We search 11 films with (11-20) faces for an electron affinity of 2.6 eV, allowing 0.1 eV either way. One candidate at a time, the electron affinity is calculated with PBE in VASP. Earlier calculations give us a starting point: the band gap of each candidate, shown in the table below.

| candidate | crystal structure | film | band gap (eV) |
|---|---|---|---|
| CuAuI2(11-20) | P3m1 | 8.9 Å | 1.886 |
| Ga2InSb2As(11-20) | P3m1 | 8.8 Å | 0.739 |
| Al5AsP4(11-20) | R3m | 7.8 Å | 1.334 |
| Ga5AsP4(11-20) | R3m | 7.9 Å | 1.241 |
| La3LuO6(11-20) | P3m1 | 7.7 Å | 2.773 |
| RbLuSe2(11-20) | R-3m | 6.2 Å | 1.503 |
| NaBiS2(11-20) | R-3m | 4.1 Å | 2.294 |
| Al4SbAs2P(11-20) | R3m | 4.1 Å | 1.879 |
| SrSb2O6(11-20) | P-31m | 10.7 Å | 1.970 |
| Si(11-20) | R-3 | 16.5 Å, H-capped | 0.289 |
| InBSbP(11-20) | P3m1 | 5.9 Å | 0.264 |

We can use what earlier results tell us about films with (11-20) faces. In these, the ones with a larger band gap mostly have a smaller electron affinity, and this steers the search.

The search opens with Si(11-20), whose calculated electron affinity is 4.1 eV.

The result is above the target. We therefore move to a larger band gap and try Al5AsP4(11-20) (1.334 eV), which gives 4.3 eV.

Al5AsP4(11-20) did not behave as the rule of thumb suggested: its result moved away from the target. So the band gap is not the whole story, and we keep searching. We are too high, which points to a crystal with a larger band gap. With 2.773 eV, La3LuO6(11-20) fits, and it gives 1.3 eV.

Joining the last two results with a straight line points to a band gap of about 2.149 eV. Among the remaining crystals, NaBiS2(11-20) is closest with 2.294 eV. It yields 2.6 eV.

This is the crystal that meets the target, found after four runs.